## Screening crystals of space group Cmcm for a target volume per atom

Which of 11 crystals of space group Cmcm has a volume per atom of 25.71 Å³, within 0.70 Å³? The volume per atom is calculated with rVV10 in VASP, one candidate at a time.

The table below gives the known mean atomic mass of each candidate.

<table>
<tr><th>candidate</th><th>mean atomic mass (u)</th></tr>
<tr><td>Ge2Te</td><td>91.0</td></tr>
<tr><td>NbSi2</td><td>49.7</td></tr>
<tr><td>Si2Te</td><td>61.3</td></tr>
<tr><td>CoPbH3</td><td>53.8</td></tr>
<tr><td>NbS2</td><td>52.3</td></tr>
<tr><td>MoSe3</td><td>83.2</td></tr>
<tr><td>TiAl2</td><td>33.9</td></tr>
<tr><td>MoS3</td><td>48.0</td></tr>
<tr><td>MoO3</td><td>36.0</td></tr>
<tr><td>WSe3</td><td>105.2</td></tr>
<tr><td>Sn2Te</td><td>121.7</td></tr>
</table>

In earlier results for crystals of space group Cmcm, the volume per atom is mostly larger when the mean atomic mass is higher. This relation is used to select the next candidate.

First, Ge2Te is calculated. Its volume per atom is 29.35 Å³. The value lies above the target, so MoSe3, whose mean atomic mass is lower at 83.2 u, is calculated next. It gives 25.58 Å³. This matches the target within the tolerance, so this crystal is the one sought.